The aim was to find the biaxial strain in the (001) plane for which the volume per atom of SnSiO4 (P-42_1m) equals 10.28 Å³ to within 0.02 Å³. To this end, MACE-MPA-0 calculations were run with MACE 0.3.16. For this search, computations are limited to the settings -0.75, 0, +0.75 and +1.5 %.

At 0 %, a value of 10.17 Å³ was obtained in the first run.

So far the result is too low. It is known that stretching a crystal usually gives it more volume. Accordingly, +0.75 % is chosen as the next setting, and 10.28 Å³ is obtained. The search was concluded at +0.75 %, where 10.28 Å³ meets the target of 10.28 Å³. Altogether, two runs were needed.